Finding the biaxial strain in the (110) plane that gives Zr3HfO8 (P-42m) a chosen volume per atom

For Zr3HfO8 (P-42m), we search for the biaxial strain in the (110) plane that brings the volume per atom to 10.781 Å³ within 0.010 Å³. Each run is a PBEsol calculation in VASP. We can run the calculation at -3, -2, -1 and 0 %, and at no other setting.

Our starting point is 0 %, which gives 11.022 Å³.

The result so far is too high, and stretching a crystal usually gives it more volume. On that basis the search continues with -2 %, which returns 10.779 Å³.

With this result inside the tolerance, the search is complete. It took two runs in total.